Calculations with PBE in the unnamed code, carried out for one candidate at a time, are used to find which of 11 crystals that contain rubidium has a density of 5.0 g/cm³ within 0.1 g/cm³.

The mean atomic mass of each candidate is already known and is listed below.

```
candidate                  mean atomic mass (u)
Rb2AgS2 (I4/mmm)                          68.59
RbBr (P2_1/m)                             82.69
RbAl2 (P6_3/mmc)                          46.48
RbHgI3 (cubic perovskite)                133.35
RbGa3Te2 (P4/mmm)                         91.64
RbGe4 (Cmmm)                              75.20
Rb3NaO2 (I4/mmm)                          51.90
Rb3Ag (Cu3Au type)                        91.07
Rb2Zn (P6/mmm)                            78.77
Rb2Hg (P4/mmm)                           123.84
RbAg3 (I4/mmm)                           102.27
```

Earlier calculations on crystals that contain rubidium indicate that mean atomic mass and density mostly rise together: a higher mean atomic mass usually accompanies a higher density. The candidates are chosen accordingly.

1. Calculated first, Rb3NaO2 has a density of 3.0 g/cm³.
2. A result below the target calls for a crystal with a higher mean atomic mass. The next candidate, RbGa3Te2 (91.64 u), gives 4.2 g/cm³.
3. A straight line through the last two results places the target at a mean atomic mass of about 118.13 u. Of the remaining candidates, Rb2Hg comes closest (123.84 u) and gives 3.4 g/cm³.
4. The result for Rb2Hg moved away from the target, contrary to the rule of thumb, so the mean atomic mass does not determine the outcome alone. The search continues. As the result falls short of the target, the next candidate has a higher mean atomic mass. This is RbHgI3, at 133.35 u, which gives 5.0 g/cm³.

The result matches the target of 5.0 g/cm³ within the tolerance, so this is the crystal that was looked for.